### Search over pressure for a wanted volume per atom of SrAl2Si2 (P-3m1)

Using MACE with MACE-MPA-0, the search determines the pressure at which the volume per atom of SrAl2Si2 (P-3m1) equals 21.5 Å³, within a tolerance of 0.1 Å³. Calculations are limited to a fixed set of settings, namely 0, 1, 2 and 3 GPa.

The initial run is made at 0 GPa and returns 22.6 Å³.

The latest result is too high. The next setting is taken from the side indicated by the fact that pressure lowers the volume per atom, so the search proceeds to 2 GPa, where the value is 21.9 Å³.

A straight line through the last two runs reaches the target at about 3.1 GPa. The nearest available setting is 3 GPa, which gives 21.6 Å³.

The value is close enough to the target, and the workflow ends the search at this point.